Screening of crystals that contain vanadium for a target density

This search looked for a crystal among 11 crystals that contain vanadium with a density of 7.40 g/cm³, within 0.10 g/cm³. The density was computed one candidate at a time, with PBE+D3(BJ) in VASP 6.6.1.

The following table lists the candidates with their mean atomic mass, which did not need to be calculated.

\begin{tabular}{lrr}
\hline
candidate & structure & mean atomic mass (u) \\
\hline
VOF & Pmmn & 29 \\
VWAs2Cl2 & P-6m2 & 76 \\
VSe2 & P6\_3/mmc & 70 \\
VInP2Cl2 & P-6m2 & 50 \\
VMoSe2S2 & P3m1 & 61 \\
V3WSe4S4 & P-6m2 & 65 \\
ScVAs2Br2 & Pm & 68 \\
VMoTeSeS2 & P3m1 & 70 \\
VAlS4 & P2/m & 34 \\
TiVSe3S & Pm & 61 \\
ZrHfV2Te8 & P2/m & 116 \\
\hline
\end{tabular}

Earlier results for crystals that contain vanadium showed that those with a higher mean atomic mass mostly had a higher density, and this was used to guide the choice of candidates.

First, TiVSe3S was calculated, giving a density of 5.36 g/cm³.

Because the result was too low, the search turned to a higher mean atomic mass. VWAs2Cl2, with a mean atomic mass of 76 u, gave 7.26 g/cm³.

Since the result was below the target, I moved to a higher mean atomic mass and took ZrHfV2Te8 (116 u). This gave 7.42 g/cm³.

This identified the crystal that had been sought, so no more candidates were checked.